This section identifies a crystal among 16 sheets that contain tin whose effective hole mass equals 1.941 mₑ within 0.070 mₑ. Each candidate is calculated in turn with rev-vdW-DF2 in VASP.

Earlier calculations give the following values of band gap for the candidates.

| candidate | form | band gap (eV) |
|---|---|---|
| Sn4SeS3 | 2 layers | 0.703 |
| Ge2Sn2TeSe3 | 2 layers | 0.432 |
| PtSnSe4 | 3 layers | 0.367 |
| Sn2SbS2I3 | 2 layers | 0.955 |
| Sn2SeS3 | 3 layers | 0.807 |
| HgSnSe2 | single layer | 0.360 |
| SnSb2Te4 | 2 layers | 0.345 |
| Sn2BiSb3Te8 | 2 layers | 0.381 |
| Sn4Te2SeS | single layer | 0.609 |
| SnS2 | 5 layers | 1.266 |
| SnPbTe2 | 3 layers | 0.342 |
| Hf2SnS6 | 2 layers | 0.924 |
| GeSnS3 | 2 layers | 1.493 |
| GeSnSeS | 3 layers | 0.608 |
| ZrSnF6 | 2 layers | 4.127 |
| ZnSnSeS | single layer | 1.762 |

For sheets that contain tin, a larger band gap mostly goes with a larger effective hole mass in earlier results. We use this trend to choose the next candidate.

1. Sn2SeS3 comes first, with a calculated effective hole mass of 0.470 mₑ.
2. A larger band gap should raise the result, so we calculate ZnSnSeS, with 1.762 eV, and find 1.976 mₑ.

This crystal fulfils the criterion, which concludes the search.